A crystal with the wanted minimum direct gap, picked from crystals that contain zinc

Which of these 11 crystals that contain zinc has a minimum direct gap of 3.21 eV, give or take 0.08 eV? We work through them one by one with evGW0@PBEsol runs in VASP 6.6.1. All geometries had been relaxed with r2SCAN before this step.

For guidance, the mean atomic mass of each candidate, already known:

| candidate | structure | mean atomic mass (u) |
|---|---|---|
| ZnGa2GeN4 | I-42m | 41.7 |
| ZnTe | zinc blende | 96.5 |
| Zn2SeS | I-42d | 60.4 |
| HfZnGa2N4 | I-42m | 54.9 |
| ZnSe | zinc blende | 72.2 |
| ZnGa2SiN4 | I-42m | 36.1 |
| ZnGa2SnN4 | I-42m | 47.4 |
| MgZn2O3 | P3m1 | 33.8 |
| ZnTe | wurtzite | 96.5 |
| ZnCd3S4 | I-42m | 66.4 |
| ZnTe | P6_422 | 96.5 |

For crystals that contain zinc, past results show mean atomic mass and minimum direct gap mostly moving in opposite directions: a higher mean atomic mass, a smaller minimum direct gap. That steers the search. Run 1 is ZnTe (wurtzite), and the minimum direct gap comes out as 2.34 eV. That falls short. Trying a lower mean atomic mass with ZnSe (72.2 u) gives 2.52 eV. Below target. Next is ZnGa2SnN4, with a lower mean atomic mass (47.4 u). Result: 1.81 eV. Not what the rule of thumb predicted: ZnGa2SnN4 is further off. Mean atomic mass isn't everything here. On to the next. To raise the result, a crystal with a lower mean atomic mass is chosen, namely ZnGa2SiN4 at 36.1 u, and it yields 4.21 eV. From a straight line through the last two results, we'd want a mean atomic mass near 40.8 u. ZnGa2GeN4 comes nearest (41.7 u) and gives 3.13 eV. This one fits 3.21 eV within the tolerance, so the search ends here after five runs.